The question here is at which share of Se replaced by S the density of CdSe (zinc blende) reaches 5.44 g/cm³, within 0.05 g/cm³. We answer it with Stillinger-Weber calculations in LAMMPS 22 Jul 2025. Keep in mind that runs are possible only at 0, 33.3, 66.7, 83.3 and 100 %, and at no other setting.

At 0 %, our first calculation comes out at 5.74 g/cm³. Since the first run sat at one end of the range and its value was already too high, there is only one direction left to go. So we move to 66.7 %, which gives 5.16 g/cm³. A straight line through the last two runs reaches the target at about 34 %. The nearest setting we can use is 33.3 %, and it gives 5.46 g/cm³. This result is close enough to the target of 5.44 g/cm³, which ends the search.